We now use UPET 0.3.1 and PET-OMat-S to find out at what biaxial strain in the (10-10) plane the volume per atom of Zr2Hf2C3N (R-3m) comes to 12.72 Å³, allowing a tolerance of 0.02 Å³. You cannot pick any setting you like, though. A run can be carried out at -0.8, 0, +0.8 and +1.6 % only.

We begin at 0 %, which gives 12.58 Å³. So far the value is too low. Since stretching a crystal usually gives it more volume, the next setting to try is +1.6 %, which gives 12.87 Å³. A straight line through the last two runs reaches the target at about +0.77 %. The nearest setting available is +0.8 %, which gives 12.72 Å³. That falls within the tolerance, and the search is complete.